Crystals of four elements: screening for a given elastic constant C11

Which of these 11 crystals of four elements has an elastic constant C11 of 155.5 GPa, within 7.0 GPa? I calculated the elastic constant C11 with r2SCAN in the unnamed plane-wave code, one candidate at a time. Earlier calculations already give the volume per atom for all candidates. Here they are:

```
candidate          volume per atom (Å³)
LiLuRhSb (F-43m)                   17.4
AlCoCuRu (P4mm)                    12.3
AlInSbAs (P3m1)                    28.9
LiScRhSb (F-43m)                   16.4
ZnAg2SnS4 (I-42m)                  22.9
LiYRhSb (F-43m)                    18.1
AlInAsP (P3m1)                     24.2
Cu2ZnSnS4 (I-42m)                  19.8
Cd2BiSbO6 (R3)                     13.7
BaSrTi2O6 (R3m)                    12.5
Zn2GaPN4 (I-4)                     10.6
```

In earlier results for crystals of four elements, the elastic constant C11 is mostly lower when the volume per atom is larger. This trend guides the choice.

1. The first candidate is Cu2ZnSnS4, and its elastic constant C11 comes out as 102.8 GPa.
2. Since the result is below the target, I picked LiScRhSb, with a smaller volume per atom of 16.4 Å³. Its result is 166.5 GPa.
3. The linear estimate from the last two points gives a volume per atom of about 17.0 Å³. Of the remaining crystals, LiLuRhSb comes closest at 17.4 Å³, with 160.7 GPa.

This crystal is the match, and the search is finished after three runs.